Mean nearest-neighbour distance of Ca2LaPC (P4mm) as a function of biaxial strain in the (001) plane, and where it meets the target

The task was to find, by calculation with PET-OMAD-S in UPET, the biaxial strain in the (001) plane at which Ca2LaPC (P4mm) has a mean nearest-neighbour distance of 2.4712 Å within 0.0010 Å. Keep in mind that we can run it at -1.5, -0.75, 0, +0.75 and +1.5 %, and at no other setting.

At +0.75 %, the first calculation gave 2.4816 Å.

The value so far is too high. Since stretching a crystal usually moves its atoms apart, the next setting belongs on the side that corrects this, so I tried 0 %, which gives 2.4758 Å.

Going by a straight line through the last two points, the target should be reached near -0.59 %. The nearest available setting, -0.75 %, gave 2.4709 Å.

This result is close enough to 2.4712 Å, so no further runs are needed. The search took three runs in total.

Here are all the runs described above, in the order I made them.

```
strain (%)  mean nearest-neighbour distance (Å)
0.75                                     2.4816
0                                        2.4758
-0.75                                    2.4709
```